# Worked solution: a target ionisation energy among films with (010) faces

The task is to pick from 12 films with (010) faces one whose ionisation energy is 5.427 eV, to within 0.200 eV. I run PBE calculations in SIESTA for one candidate after another. I did not relax the structures again, as this had been done beforehand with PBEsol. The table below shows the band gap for every candidate, taken from earlier calculations.

| candidate | crystal structure | film | band gap (eV) |
|---|---|---|---|
| LaNbO4(010) | C2/c | 17.1 Å | 3.46 |
| AlGa2SbAs2(010) | Imm2 | 8.3 Å | 0.82 |
| Al6SbAs3P2(010) | Cm | 12.1 Å | 0.71 |
| TaNbO5(010) | P2_1/m | 3.8 Å | 2.65 |
| HgPb3Te3Se(010) | Amm2 | 6.1 Å | 0.60 |
| GeSnO4(010) | P2_1/c | 9.8 Å | 1.14 |
| SiGe(010) | Imm2 | 6.5 Å, H-capped | 0.85 |
| Y2ScInN4(010) | C2/m | 8.4 Å | 0.45 |
| HfO2(010) | P2_1/c | 7.7 Å | 2.23 |
| Li2TaNbO6(010) | Amm2 | 9.8 Å | 3.02 |
| AlGaIn2As3P(010) | Cm | 10.3 Å | 0.94 |
| Ga2InP3(010) | Imm2 | 17.7 Å | 0.86 |

Earlier results for films with (010) faces show that those with a larger band gap mostly have a higher ionisation energy. I use this to choose the next candidate. I start with GeSnO4(010), whose ionisation energy comes out as 7.543 eV. Too high. I move to a smaller band gap and choose Y2ScInN4(010) (0.45 eV), which gives 3.127 eV. I draw a straight line through the last two results. It meets the target at a band gap near 0.81 eV, so I take AlGa2SbAs2(010), with 0.82 eV, and get 4.664 eV. A straight line through the last two results puts the target at a band gap of about 1.00 eV. Of the crystals left, AlGaIn2As3P(010) comes nearest (0.94 eV), and it gives 4.972 eV. I made four runs in total. Taken together with the guiding rule, they narrow the band gap of the wanted crystal to the range between 0.94 eV and 1.14 eV. Among the candidates still untried, none has a band gap there, so I end the search without a result. The closest value was 4.972 eV, for AlGaIn2As3P(010).